Finding the biaxial strain in its plane that gives GeSe (single layer) the wanted minimum direct gap

We want to find the biaxial strain in its plane at which GeSe (single layer) has a minimum direct gap of 0.969 eV, within 0.006 eV. The runs are done with LDA in Quantum ESPRESSO 7.5. Keep in mind that calculations are available only at 0, +0.5, +1 and +1.5 %, so the answer has to be one of these settings.

Starting at 0 %, we find 0.846 eV. A value that is too low at an extreme setting leaves only one direction open. Accordingly, +1 % was examined next, and it gave 0.931 eV.

A linear estimate from the last two points puts the target near +1.45 %. We take the closest setting, +1.5 %, and obtain 0.972 eV. The target is met within the tolerance, and the search is complete.